### A worked example: setting the transverse strain of ScInN2 (Pm) through the strain along [100] under uniaxial stress

Our question concerns ScInN2 (Pm): for which strain along [100] under uniaxial stress is its transverse strain equal to 0.36 %, within a tolerance of 0.07 %? We answer it by calculation, using UPET with PET-OMat-S. It should be kept in mind that runs are possible at -3, -1.5, +1.5 and +3 % and at no other settings.

To begin with, we try +1.5 %, and the result is -0.36 %.
The current value is too low. From physics we expect the following: a crystal that is stretched in one direction usually shrinks across it. Following this, we continue with -3 % and obtain 0.78 %.
A straight line through the last two results reaches the target at about -1.3 %. The nearest available setting is -1.5 %, which gives 0.38 %.
Since this value is close enough to the target of 0.36 %, the search is complete. It took three runs.